Target: a change in volume per atom of -3.022 %, within 0.200 %, among 10 point defects in crystals that contain nitrogen. Each candidate is calculated in turn with CHGNet 0.3.0 in the chgnet package. The table below lists the distance to the site's neighbours of each candidate, taken from earlier calculations.

| candidate | crystal structure | defect | mean distance to neighbours (Å) |
|---|---|---|---|
| YAl2InN4 | P3m1 | Si-doped, +3% biaxial strain in the (0001) plane, cell of 32 atoms | 1.85 |
| AlGaPN | P3m1 | 25% Pb | 2.33 |
| Ga3As2N | P3m1 | Si-doped, cell of 24 atoms | 2.39 |
| Si3Ge2SnN8 | Pm | Cr-doped, cell of 28 atoms | 1.85 |
| Ti3NbAl2N2 | P3m1 | Bi-doped, cell of 32 atoms | 2.67 |
| Hf3TiN4 | R-3m | 6.25% C | 2.26 |
| Si2N2O | Cmc2_1 | P-doped, cell of 30 atoms | 2.12 |
| Si3N4 | I-43d | B-doped, cell of 28 atoms | 1.62 |
| AlGa2PN2 | P3m1 | 25% Ge | 1.97 |
| Si2GeN4 | P2_1/m | 6.25% C | 1.77 |

Guided by earlier results for point defects in crystals that contain nitrogen, where a larger distance to the site's neighbours mostly came with a larger change in volume per atom, the search picks candidates accordingly.

1. Starting with Hf3TiN4 with 6.25% C gives a change in volume per atom of 0.429 %.
2. With the result too high, the search moves to Si-doped YAl2InN4, whose distance to the site's neighbours is 1.85 Å, a smaller value. It yields -0.557 %.
3. That is too high, so a crystal with a smaller distance to the site's neighbours is next: B-doped Si3N4, with a distance to the site's neighbours of 1.62 Å. It gives -3.049 %.

The crystal meets the requirement, so no further candidates are checked. Total: three runs.